Which of 10 crystals that contain zinc has a transverse speed of sound of 2.12 km/s, to within 0.05 km/s? We calculate the transverse speed of sound one candidate at a time with MACE-MPA-0 in MACE.

The table below lists the volume per atom of each candidate, taken from earlier calculations.

```
candidate          volume per atom (Å³)
Ca3ZnO (Pm-3m)                   22.810
Sc2ZnGeO6 (P-6m2)                11.714
MgZn5TeS5 (P3m1)                 22.055
Zn4CdTeS4 (R3m)                  23.137
Zn3PbTe4 (Pm-3m)                 27.439
CaZnCu4O6 (Pmm2)                 11.645
K4ZnAsP (R3m)                    35.729
ZnSnCl6 (R-3)                    25.200
CaZn5O6 (P31m)                   13.184
Cu2ZnSnS4 (I-42m)                20.410
```

In earlier results for crystals that contain zinc, a larger volume per atom usually came with a lower transverse speed of sound. The search makes use of this.

The search begins with Cu2ZnSnS4. Its calculated transverse speed of sound is 2.39 km/s. Too high, so we pick a larger volume per atom. For ZnSnCl6, with 25.200 Å³, we get 1.97 km/s. A straight line through the last two points reaches the target at a volume per atom near 23.489 Å³. The best match left is Zn4CdTeS4, with a volume per atom of 23.137 Å³, which gives 2.20 km/s. We did not find the crystal we were looking for. The results and the guiding rule narrow the volume per atom down to the range from 23.137 Å³ to 25.200 Å³, yet no untried candidate on our list sits inside it. Of everything computed, Zn4CdTeS4's value of 2.20 km/s came closest.